Using Quantum ESPRESSO with PBEsol, we determine the pressure at which the lattice parameter c of Li2TiWO6 (R3) comes to 13.4438 Å, allowing a tolerance of 0.0300 Å. Runs are limited to 0, 3, 6 and 9 GPa, and no intermediate settings are available.

The initial calculation at 0 GPa yields 14.0788 Å. So far the value is too high. It is known that pressure usually shortens the lattice parameters. The search therefore moves to 3 GPa, which gives 13.8307 Å. A straight line through the last two runs reaches the target at about 7.7 GPa. The nearest available setting is 9 GPa, which gives 13.4507 Å. This lies within the tolerance, and the search is complete after three runs in total.